For La2AlCu (P4/mmm), I searched for the strain along [001] under uniaxial stress that sets its volume per atom to 25.93 Å³, within 0.01 Å³, using PBE in VASP. The settings available to me were limited to -1.5, -1, -0.5 and 0 %.

At 0 %, the result is 26.00 Å³.

So far the value was too high. It is well established that stretching a crystal usually gives it more volume, so the next setting to try was -1 %, and it gave 25.94 Å³. That is close enough to the target of 25.93 Å³, so the search ends after two runs.